## Screening crystals of space group Fmmm that contain iron for a wanted formation energy

Goal: find, among 11 crystals of space group Fmmm that contain iron, a crystal whose formation energy is 0.096 eV/atom give or take 0.010 eV/atom. Method: MACE-MPA-0, code: MACE, one crystal per run.

Earlier calculations give the mean nearest-neighbour distance for each candidate, as listed below.

```
candidate      mean nearest-neighbour distance (Å)
FePtB                                         2.27
FeNi8Pt7                                      2.60
FeCo7                                         2.48
MnFe4Co6Ni4Pd                                 2.51
FeNiB                                         2.14
MnFeB                                         2.13
FeSiGe                                        2.47
In2Fe                                         2.74
FeCoB                                         2.14
ScTaFe                                        2.62
FeSb2                                         2.80
```

To pick candidates we lean on earlier results for crystals of space group Fmmm that contain iron: those with a larger mean nearest-neighbour distance mostly have a higher formation energy.

1. We start with ScTaFe, which gives -0.069 eV/atom.
2. Too low. The next candidate is FeSb2, with a larger mean nearest-neighbour distance of 2.80 Å, and it gives 0.158 eV/atom.
3. A linear estimate from the last two results points to a mean nearest-neighbour distance of about 2.75 Å. The closest remaining candidate is In2Fe, at 2.74 Å. It gives 0.096 eV/atom.

That meets the target of 0.096 eV/atom within the tolerance, and the search stops here.